Which of the crystals of four elements has the target effective electron mass?

This search covers 11 crystals of four elements. The goal is an effective electron mass of 0.22 mₑ within 0.03 mₑ, and we calculate candidates one at a time using LDA in VASP. The crystal structures used here had been relaxed beforehand with PBE. For each candidate, the minimum direct gap from earlier calculations is as follows.

```
candidate    structure  minimum direct gap (eV)
HfSiN2O             Cm                      2.9
La2YAlO6        P4/mmm                      1.8
Al3GaB2As6          Cm                      0.3
Sc4AlInN6         C2/m                      1.0
CaZr2SnO6         Pmm2                      3.0
Li3Bi2PS6        P-3m1                      0.5
Ba4Zr5PbO15       Cmmm                      3.3
Y2ScInN4         I-4m2                      0.7
HfAl2PbO6          R32                      3.0
Na3TaH6O7           R3                      4.5
Cs2LiSbBr6        Amm2                      0.5
```

To pick the next candidate, it helps that in earlier results for crystals of four elements, those with a larger minimum direct gap mostly had a larger effective electron mass. Our first calculation is for Ba4Zr5PbO15 and gives 0.52 mₑ. The value lies above the target, and La2YAlO6, whose minimum direct gap of 1.8 eV is smaller, is tried next. The result is 0.69 mₑ. With La2YAlO6, the result went the wrong way despite the rule of thumb. The minimum direct gap is not the whole story, but we continue. Being too high, this points towards a smaller minimum direct gap. The candidate Al3GaB2As6, with a minimum direct gap of 0.3 eV, gives 0.22 mₑ. This is the crystal we were looking for, so the search stops here.